Problem: at which strain along [11-20] under uniaxial stress does the density of GaAlSb2 (R3m) reach 4.957 g/cm³, to within 0.006 g/cm³? We answer this with PBEsol calculations in VASP 6.6.1. Keep in mind that calculations are available only at -4.5, -3, -1.5 and 0 %, so the answer has to be one of these settings.

At 0 %, the first calculation yields 4.876 g/cm³.

So far the result is too low. Recall that stretching a crystal usually lowers its density. Following that, we try -1.5 % next and obtain 4.914 g/cm³.

Drawing a straight line through the last two results, we expect the target at about -3.2 %. The nearest setting we can use is -3 %, and it gives 4.955 g/cm³.

With 4.955 g/cm³ at -3 %, we are within the tolerance, so the search ends here.

The following table gathers every run from the steps above, in the order they were made.

| strain (%) | density (g/cm³) |
|---|---|
| 0 | 4.876 |
| -1.5 | 4.914 |
| -3 | 4.955 |